## Volume per atom of ScAl3O6 (Cm) as a function of biaxial strain in the (100) plane

This search looks for the biaxial strain in the (100) plane that gives ScAl3O6 (Cm) a volume per atom of 10.76 Å³, with a tolerance of 0.01 Å³. All runs use CHGNet 0.3.0 in the chgnet package. Runs are available only at 0, +1.2, +2.4 and +3.6 %.

The run at 0 % comes first and gives 10.56 Å³.

So far the value was too low. The next setting, +1.2 %, lies on the side indicated by the fact that stretching a crystal usually gives it more volume. Its result was 10.66 Å³.

By a straight line through the two latest values, the target lies at about +2.4 %. At +2.4 %, the nearest setting, the result is 10.76 Å³.

This is within the tolerance. The search ends after three runs.

The table below lists all runs described above, in the order in which they were made.

| strain (%) | volume per atom (Å³) |
|---|---|
| 0 | 10.56 |
| 1.2 | 10.66 |
| 2.4 | 10.76 |